The aim is the biaxial strain in the (100) plane giving Ni2B (I4/mcm) a strain normal to the plane of 1.437 %, within 0.200 %, found by PET-OMAD-S calculations in UPET 0.3.1. The computed data cover only the settings -2, -1, +1 and +2 %.

The first run, at +1 %, gives −0.947 %. With the current value too low, the search moves to −1 %, because a crystal that is stretched in a plane usually gets thinner across it. This setting gives 1.034 %. The last step went the right way but not far enough, so −2 % is next, giving 2.139 %. The target of 1.437 % lies between the results for the adjacent settings −2 % and −1 %, neither of which is within the tolerance. The search therefore ends without a match. The nearest result, 1.034 %, belongs to −1 %, and linear interpolation places the target at about −1.4 %.